# Screening films that contain yttrium for a crystal with a given ionisation energy

The task is to pick, from 12 films that contain yttrium, a crystal with an ionisation energy of 7.6 eV within 0.2 eV. We calculate the ionisation energy with HSE06@PBE in GPAW 26.7.0, one candidate at a time. The crystal structures had been relaxed beforehand with PBE.

Earlier calculations provide the band gap of each candidate, and we list these values here.

```
candidate        crystal structure                     film  band gap (eV)
Y2Si2SeO6(110)                   –  11 Å, Se at the surface           5.03
Y2O3(0001)                   P-3m1                   17.7 Å           5.76
Y2Al2SO5(11-20)                  –   11 Å, S at the surface           4.56
LiYNCl(11-20)                  R3m                    7.0 Å           2.89
YTaO4(100)                   I-4m2                    4.0 Å           6.02
KYS2(11-20)                   R-3m                    4.1 Å           4.08
YInN2(11-20)                  R-3m                    6.9 Å           1.11
YGa3O6(0001)                     –    9 Å, Y at the surface           2.93
YAlGaN3(100)                  P2_1                   10.2 Å           2.94
YBiO3(11-20)                  P3m1                    7.5 Å           3.78
RbKY2F8(11-20)                   –   8 Å, Rb at the surface           8.41
NaYO2(11-20)                  R-3m                    6.8 Å           4.04
```

The choice is guided by a trend seen in earlier results for films that contain yttrium: a larger band gap mostly comes with a higher ionisation energy.

A first calculation for Y2Si2SeO6(110) yields an ionisation energy of 7.2 eV. Being below the target, this points to a larger band gap, so we try Y2O3(0001) at 5.76 eV. It yields 7.5 eV. This is the crystal we wanted, and the search ended after two runs.